The question here is which shear strain between [110] and [001] gives BeTe (zinc blende) a minimum direct gap of 4.225 eV, to within 0.040 eV. Calculations with HSE06, run in VASP, are used to answer it. Before these calculations, the crystal structures had been relaxed with r2SCAN. Calculations are available only at the following settings: 0, +2.25, +4.5 and +6.75 %.

Run 1 is made at 0 %. It gives 4.496 eV.
The value obtained at the extreme setting used first is too high. This leaves only the settings on one side to be examined, beginning with +4.5 %, for which the calculation gives 3.948 eV.
Assuming a straight-line dependence through the last two runs, the target would be met at about +2.2 %. At +2.25 %, the nearest available setting, the result is 4.237 eV.
That is within the tolerance, and no further run is needed.